### Target volume per atom of Mo2TeSe3 (P3m1): determination of the required strain along [11-20] under uniaxial stress

Sought is the strain along [11-20] under uniaxial stress at which Mo2TeSe3 (P3m1) has a volume per atom of 20.64 Å³, within 0.01 Å³. Calculations with PBE+D3(BJ) in the unnamed code are used. Only -1.5, -1, -0.5 and 0 % are supported as settings for new runs.

At 0 %, a value of 20.77 Å³ is obtained.

It is known that stretching a crystal usually gives it more volume. With the current value too high, -1 % was therefore chosen next, and 20.64 Å³ was obtained. This is within the tolerance, and the search ends.